I had 15 crystals that contain nitrogen and wanted one with a density of states near the Fermi level of 0.15 states/eV per atom, give or take 0.03 states/eV per atom. Using v2-sregTM in VASP, I calculated the density of states near the Fermi level for one candidate after another. The atomic positions and cells had been relaxed with r2SCAN before I ran these calculations.

For every candidate, the mean atomic mass is already known:

| candidate | structure | mean atomic mass (u) |
|---|---|---|
| Ti4BN3 | Pm-3m | 30.5 |
| ZrTiCN | R3m | 41.3 |
| CoN | zinc blende | 36.5 |
| In2AsN | R3m | 79.6 |
| Zr2Ti2CN3 | R3m | 41.5 |
| Nb4AlSiN2 | P-6m2 | 56.8 |
| Ta2N | P-31m | 125.3 |
| AlGa3As3N | P3m1 | 59.4 |
| Zr4BN3 | Pm-3m | 52.2 |
| MgSc2N | P6_3/mmc | 32.1 |
| Hf4BN3 | Pm-3m | 95.8 |
| Ti4AlSiN2 | P-6m2 | 34.3 |
| Ga3BAs3N | Cm | 57.3 |
| AlB3As3N | P3m1 | 37.3 |
| Zr4AlSiN2 | P-6m2 | 56.0 |

For crystals that contain nitrogen, earlier results show a clear tendency: a higher mean atomic mass mostly comes with a lower density of states near the Fermi level. I let this guide the choice.

I started with Zr4BN3, which gives 0.32 states/eV per atom. The result is above the target, so I picked In2AsN, whose mean atomic mass is higher at 79.6 u. It gives 0.17 states/eV per atom. That value is what I was looking for, so the search ends with this crystal.